### Screening films with (001) faces for a target electron affinity

Which of 12 films with (001) faces has an electron affinity of 3.9 eV, to within 0.1 eV? I answer it with PBEsol in GPAW 26.7.0, one candidate after another.

The mean nearest-neighbour distance of each candidate is known from earlier calculations and appears in the table below.

```
candidate	crystal structure	film	mean nearest-neighbour distance (Å)
BaBr2(001)	Pnma	19.7 Å	3.21
CsI(001)	rock salt	3.8 Å	3.82
TlHgSe(001)	–	7 Å, Tl at the surface	2.91
KHgSe(001)	–	7 Å, K at the surface	2.93
Ba2BrCl3(001)	–	9 Å, Br at the surface	3.04
Al2O3(001)	C2/m	16.4 Å	1.78
HfTiO4(001)	P2_1	15.1 Å	1.98
InS(001)	Pnnm	7.9 Å	2.53
ZnP2(001)	P4_32_12	13.8 Å	2.23
BaSe(001)	rock salt	9.9 Å	3.24
LuAgSe2(001)	P2_12_12_1	13.4 Å	2.62
MgS(001)	rock salt	10.4 Å	2.55
```

I let earlier results for films with (001) faces guide the choice. In those, the electron affinity is mostly smaller where the mean nearest-neighbour distance is larger.

First comes InS(001). Its electron affinity is 4.3 eV. Too high, so I move to a larger mean nearest-neighbour distance. LuAgSe2(001) has 2.62 Å and comes out at 4.8 eV. Against the rule of thumb, LuAgSe2(001) takes me further from the target. Clearly more than the mean nearest-neighbour distance matters. Since the result lies above the target, I pick BaBr2(001), whose mean nearest-neighbour distance is larger at 3.21 Å. It gives 1.9 eV. The linear estimate from the last two results points to a mean nearest-neighbour distance of about 2.80 Å. TlHgSe(001) is nearest among those left, with 2.91 Å, and comes out at 3.8 eV. With 3.8 eV, TlHgSe(001) meets the target. That takes four runs.